## Results of the volume per atom search over crystals of four elements

Here is the search for a volume per atom of 12.528 Å³, within 0.700 Å³, among 12 crystals of four elements. Each candidate was calculated in turn with LDA in CP2K.

Here are the known values of the mean atomic mass for all the candidates.

```
candidate    structure  mean atomic mass (u)
GaIn3Te2Se2       P3m1                103.42
GaInSbAs          P3m1                 95.31
GeSnTeSe        P4/mmm                 99.48
Al2GaIn2As5       Imm2                 72.79
MgZnSeS            R3m                 50.18
CoNiSi2P2          R3m                 39.29
Al2Sb5As5P2        R3m                 78.52
Cs2LaAgCl6       Fm-3m                 72.53
Ge2SbPO             Cm                 62.80
Cu2HgGeS4        I-42m                 66.07
AlGa2InO6           Cm                 37.72
SbAsTe2Se          R3m                106.17
```

To choose, I relied on what earlier results show for crystals of four elements: where the mean atomic mass is higher, the volume per atom is mostly larger too.

GaIn3Te2Se2 came first and gave 30.131 Å³. That is too high, so the next candidate needed a lower mean atomic mass: AlGa2InO6, with 37.72 u. It gave 10.750 Å³. Going by a straight line through the last two results, a mean atomic mass of about 43.75 u should hit the target. That made CoNiSi2P2, with 39.29 u, the next choice, and it gave 12.645 Å³. Since this is within the tolerance, this crystal is the answer, found after three runs.